## Looking through crystals of space group R-3m for the elastic constant C44 we are after

Among 8 crystals of space group R-3m, which one has an elastic constant C44 close to 44.98 GPa? We accept anything within 1.00 GPa. Each run is a PET-OMAD-S calculation in UPET.

First, the known values. Earlier calculations give each candidate's mean nearest-neighbour distance, as listed here.

<table>
<tr><th>candidate</th><th>mean nearest-neighbour distance (Å)</th></tr>
<tr><td>Ba2AsCl</td><td>3.2455</td></tr>
<tr><td>NbAuN2</td><td>2.0419</td></tr>
<tr><td>KScO2</td><td>2.2769</td></tr>
<tr><td>ScAl2BiN4</td><td>2.1590</td></tr>
<tr><td>ZrSn3Te8</td><td>2.9116</td></tr>
<tr><td>Sr2AlCdHg4</td><td>3.1277</td></tr>
<tr><td>ZrSn3Se8</td><td>2.6998</td></tr>
<tr><td>ZrSn3S8</td><td>2.5693</td></tr>
</table>

Here is a rule of thumb for crystals of space group R-3m. When the mean nearest-neighbour distance is larger, the elastic constant C44 is mostly lower. Earlier results support this, and we use it to choose.

First up is ZrSn3Se8, which gives 19.40 GPa. The result is too low, so the next mean nearest-neighbour distance should be smaller. KScO2 has 2.2769 Å. It gives 45.53 GPa. This meets 44.98 GPa within the tolerance. So the search has found its crystal.